At what pressure does the minimum direct gap of LiSiBO4 (I-4) reach 7.61 eV, to within 0.04 eV? This question is addressed here by calculations with LDA in GPAW 26.7.0. These calculations start from structures that had already been relaxed with PBEsol. The set of settings at which calculations were possible is limited to 0, 5, 10 and 15 GPa.

A first run is made at 0 GPa, giving 6.97 eV. A value that is too low at an extreme setting leaves only one direction open. Accordingly, 10 GPa was examined next, and it gave 7.59 eV. Since this agrees with the target of 7.61 eV to within the tolerance, the search concludes after two runs.